# SnTe (rock salt): adjusting share of Sn replaced by Pb to reach a wanted transverse speed of sound

At what share of Sn replaced by Pb does the transverse speed of sound of SnTe (rock salt) come to 1.898 km/s, within 0.020 km/s? Calculations with PBE in Quantum ESPRESSO will settle this. It is worth stating the constraint explicitly: the only settings available for runs are 0, 25, 50, 75 and 100 %.

The first calculation is done at 25 %. It gives 1.999 km/s. That is too high, and from one run we cannot tell which way to go. So we try 75 % as well, which gives 1.821 km/s. A linear estimate from the last two runs puts the target at roughly 53 %. The nearest setting is 50 %, which gives 1.903 km/s. This is within the tolerance, and the search is complete after three runs.